### Selecting from crystals of space group Fm-3m on the basis of elastic constant C11

Here 11 crystals of space group Fm-3m are searched for an elastic constant C11 of 452.38 GPa, within 10.00 GPa, with one candidate at a time calculated by PBE in VASP 6.6.1.

The table below summarises the formation energy of the candidates, known from earlier calculations.

| candidate | formation energy (eV/atom) |
|---|---|
| Rb2WCl6 | -1.36 |
| Mg7Ti | 0.08 |
| Ba2HfPbO6 | -2.55 |
| Ba2GdSbO6 | -2.65 |
| NaGa3 | -0.01 |
| Sr2TiPbO6 | -2.37 |
| K2ReCl6 | -1.30 |
| K2ReBr6 | -1.07 |
| K2NbSbO6 | -2.06 |
| CaTa2O6 | -2.94 |
| K2InAgCl6 | -1.34 |

The choice is guided by earlier results for crystals of space group Fm-3m: in these, a higher formation energy mostly comes with a lower elastic constant C11.

1. For Ba2GdSbO6, the first candidate, the result is 248.21 GPa.
2. Since the result is too low, the next candidate has a lower formation energy. This is CaTa2O6, at -2.94 eV/atom, and it gives 456.17 GPa.

The crystal thus meets the target within the tolerance, and the search ended.